The aim of this search is to find the thickness of a film with (001) faces at which the electron affinity of AgCl (rock salt) reaches 3.776 eV, within 0.003 eV. Each setting is checked by a calculation with PBE0@PBE in GPAW. The structures used here were relaxed beforehand with r2SCAN, a separate method from the one used for the properties. Calculations are limited to a fixed set of settings, namely 8.2, 10.9, 13.6 and 16.3 Å.

The first run, at 16.3 Å, gives 3.820 eV.

With the starting setting at the edge of what is available and its result above the target, the search can only proceed in one direction. It moves to 10.9 Å, where the calculation returns 3.776 eV.

The value is close enough to the target, and the workflow ends the search at this point.